### A search over films with (100) faces that contain tin for a set ionisation energy

The task is to find, among 9 films with (100) faces that contain tin, a crystal whose ionisation energy is 5.1 eV. A deviation of 0.2 eV is allowed. The calculations use HSE06@PBE in GPAW 26.7.0, one crystal after another. The structures used here come from an earlier relaxation with PBEsol. Start with what is known. Earlier calculations give the following band gaps for the candidates.

```
candidate	crystal structure	film	band gap (eV)
Si3GeSn2(100)	Imm2	8.2 Å, H-capped	1.51
Li2SnO3(100)	Cmc2_1	5.0 Å	4.13
Mg3ZnSn2O6(100)	–	13 Å, Sn at the surface	2.39
Mg3ZnSnO5(100)	–	9 Å, Sn at the surface	2.29
SnO2(100)	P4_2/mnm	4.8 Å	3.26
Si2Ge3Sn(100)	I-4m2	8.1 Å, H-capped	1.49
SiGeSn2O8(100)	Cmm2	9.6 Å	2.55
GeSnO4(100)	P-42_1m	9.2 Å	3.30
HfSnS4(100)	P2_1	12.4 Å	1.36
```

To choose, we look at earlier results for films with (100) faces that contain tin. There, a higher ionisation energy mostly goes with a larger band gap. First we calculate Mg3ZnSnO5(100). This gives 6.6 eV. Too high. We move to a smaller band gap and choose Si2Ge3Sn(100) (1.49 eV). This gives 4.7 eV. The last two results define a straight line. On it, the target falls at a band gap of about 1.66 eV. Si3GeSn2(100) comes closest, with 1.51 eV, and gives 4.8 eV. Summary of the search. Lower bound on the band gap: 1.51 eV. Upper bound: 2.29 eV. Both bounds follow from the results so far and the search rule. Untried candidates in this range: none. Closest result: Si3GeSn2(100), with 4.8 eV.